# Tuning the band gap of ZrHf3O8 (P-42m) through the biaxial strain in the (001) plane

We ask at which biaxial strain in the (001) plane the band gap of ZrHf3O8 (P-42m) reaches 6.08 eV within 0.02 eV, and answer this with HSE06@PBE calculations in GPAW. A relaxation with PBE provides the crystal structures used here. We compute this quantity only at 0, +0.8, +1.6 and +2.4 %.

The first run, at 0 %, gives 6.38 eV. The search starts at one end of the range, where the value turns out too high. The remaining settings all lie on one side, and the run with +1.6 % returns 6.09 eV. With this value inside the tolerance around the target of 6.08 eV, the search concludes.